A worked example: setting the minimum direct gap of ScAl2InO6 (P-3m1) through the pressure

We wish to determine the pressure that brings the minimum direct gap of ScAl2InO6 (P-3m1) to 3.250 eV, to within 0.010 eV. The calculations are made in VASP 6.6.1 with TPSS. It should be mentioned that the crystal structures were taken from an earlier relaxation with PBEsol. The calculations can be carried out only at the following settings: 0, 3, 6 and 9 GPa.

Our starting point is 6 GPa, which gives 3.449 eV. So far the result is too high. To find out which direction lowers it, we try 9 GPa and obtain 3.537 eV. Assuming a straight line through the two most recent points, we expect the target at about −0.8 GPa. The run at 0 GPa, the nearest available setting, gives 3.256 eV. With this result the target is met within the tolerance. In total the search required three runs.

Each run mentioned in this section appears in the table below, in chronological order.

| pressure (GPa) | minimum direct gap (eV) |
|---|---|
| 6 | 3.449 |
| 9 | 3.537 |
| 0 | 3.256 |